### Setting the lattice parameter c of NbW5 (Cmmm) by variation of pressure

For NbW5 (Cmmm), the pressure is sought at which the lattice parameter c equals 13.427 Å to within 0.008 Å. The lattice parameter c is calculated with PBEsol using the unnamed code. The accessible settings are limited to 0, 3, 6 and 12 GPa, and the answer is therefore confined to these values.

The first run, at 0 GPa, gave 13.473 Å. Given that pressure usually shortens the lattice parameters, a value that is too high indicates on which side the next setting should lie. Accordingly, 6 GPa was chosen and gave 13.387 Å.

The last two results, joined by a straight line, indicate roughly 3.2 GPa. At 3 GPa, the closest setting, the result was 13.429 Å. The target is thus met within the tolerance, and the search concludes.

For reference, all runs are collected in the following table in chronological order.

| pressure (GPa) | c (Å) |
|---|---|
| 0 | 13.473 |
| 6 | 13.387 |
| 3 | 13.429 |